Here we search 9 films that contain scandium for one with an ionisation energy of 3.286 eV, with a tolerance of 0.100 eV. Each step is an LDA calculation in VASP 6.6.1 for a single candidate. The structures used here were relaxed beforehand with r2SCAN, another method. Here is the band gap for each candidate, as found in earlier calculations.

| candidate | crystal structure | film | band gap (eV) |
|---|---|---|---|
| ScIn2N3(100) | Cmc2_1 | 10.7 Å | 1.144 |
| ScTaO4(100) | I-4m2 | 5.9 Å | 2.167 |
| ScAlN2(110) | P4/mmm | 10.7 Å | 1.187 |
| YScInN3(010) | Imm2 | 9.4 Å | 1.152 |
| Sc3InN4(100) | I4/mmm | 11.3 Å | 1.138 |
| Sc2AlN3(001) | I4/mmm | 6.5 Å | 0.617 |
| ScInO3(0001) | R-3 | 19.1 Å | 2.854 |
| Sc4InN5(010) | Immm | 9.0 Å | 0.640 |
| Sc2GeTe4(100) | I-4m2 | 5.8 Å | 0.742 |

Among films that contain scandium, earlier results show that the ionisation energy is mostly higher when the band gap is larger. This guides our choice of candidate.

To begin, we take ScTaO4(100), which gives 6.633 eV.

To bring the value down toward the target, we try Sc4InN5(010), with a smaller band gap of 0.640 eV. The result is 4.215 eV.

Too high. The next candidate should have a smaller band gap, so we take Sc2AlN3(001), at 0.617 eV, and get 3.294 eV.

This crystal matches the target closely enough, and the search is complete.